This report tracks a search for the strain along [0001] under uniaxial stress that brings the density of CoPtO2 (R-3m) to 11.69 g/cm³ within 0.01 g/cm³, using AM05 in SIESTA. At present, runs can be done only at -1.5, 0, +1.5 and +3 %.

The first run, at 0 %, gives 11.76 g/cm³. It is known that stretching a crystal usually lowers its density. With the value too high, the next setting is +3 %, and it gives 11.63 g/cm³. A straight line through the last two results meets the target at about +1.6 %, so we run at the nearest available setting, +1.5 %, and get 11.69 g/cm³. The target, 11.69 g/cm³, is met within tolerance. Search complete.